**Finding the pressure that gives a target minimum direct gap for TiPbSO2 (Amm2)**

Target: minimum direct gap of TiPbSO2 (Amm2) equal to 1.974 eV within 0.030 eV, varying pressure. Method HSE03, code VASP. All calculations use structures relaxed previously with PBE. There are no runs outside 0, 4, 8 and 12 GPa, so intermediate settings cannot be checked.

At 12 GPa the result is 1.337 eV. Result of the first run is too low, and it was taken at the outermost setting. The search therefore continues on the only side left, with 4 GPa, giving 1.677 eV. A straight-line estimate through the last two runs gives about -3.0 GPa. Running the nearest setting, 0 GPa, yields 1.984 eV. This meets the target within the tolerance. Total: three runs.